## Crystals of space group Fm-3m screened for a given transverse speed of sound

Calculations with LDA in SIESTA 5.4.2 were run one candidate at a time to find which of 15 crystals of space group Fm-3m had a transverse speed of sound of 2.504 km/s, within 0.100 km/s.

Before the search began, we collected the volume per atom of each candidate from earlier calculations, as shown in the table.

```
candidate  volume per atom (Å³)
Li3In                    16.838
Ba2TiSnO6                13.050
Ba2NaBrO6                13.151
BaSrTi2O6                11.926
Sr2VAlO6                 10.601
Cs2CdPbI6                42.598
Nb3Ag                    17.088
Ba2BiAsO6                14.223
Sr2SiGeO6                10.208
TiSnPb2O6                12.557
SrNb2PbO6                12.814
Ba2LiBrO6                12.510
Cs2CdPbF6                18.893
Cs2NbSbO6                13.654
K2InAgCl6                25.688
```

For crystals of space group Fm-3m, earlier results had shown that the volume per atom and the transverse speed of sound mostly moved in opposite directions, with a larger volume per atom giving a lower transverse speed of sound. We relied on this when choosing. We started with Ba2LiBrO6, which gave 3.199 km/s. That was too high, so a crystal with a larger volume per atom came next: Nb3Ag, whose volume per atom was 17.088 Å³. It gave 2.047 km/s. The last two results, joined by a straight line, suggested a volume per atom of about 15.272 Å³. The next run was therefore for Ba2BiAsO6, at 14.223 Å³, and gave 3.080 km/s. Drawing a straight line through the last two results gave a volume per atom of about 15.821 Å³ for the target. We chose Li3In, whose volume per atom of 16.838 Å³ was nearest among those left, and obtained 2.470 km/s. This time the target was met: Li3In gave 2.470 km/s, after four runs in total.